# Finding the pressure at which SrCuO2 (Cmcm) reaches a chosen lattice parameter a

In this exercise we ask at which pressure the lattice parameter a of SrCuO2 (Cmcm) reaches 3.428 Å, within 0.020 Å. We answer the question with r2SCAN calculations in VASP 6.6.1. For this task, the runs have been set up at 0, 5, 10, 15 and 20 GPa and at no other settings.

The first calculation, at 0 GPa, yields 3.598 Å. Since the value is too high and pressure usually shortens the lattice parameters, there is no need to test settings on the other side. The next run, at 10 GPa, produces 3.388 Å. Since the results at 0 GPa and 10 GPa bracket the target, the next run is at 5 GPa, in between, and gives 3.483 Å. Since 5 GPa and 10 GPa are neighbouring settings and neither of their results comes within the tolerance of the target, there is nothing left to try, even though the target of 3.428 Å lies between them. We therefore record 10 GPa, with 3.388 Å, as the closest setting, and note that linear interpolation puts the target at about 7.9 GPa.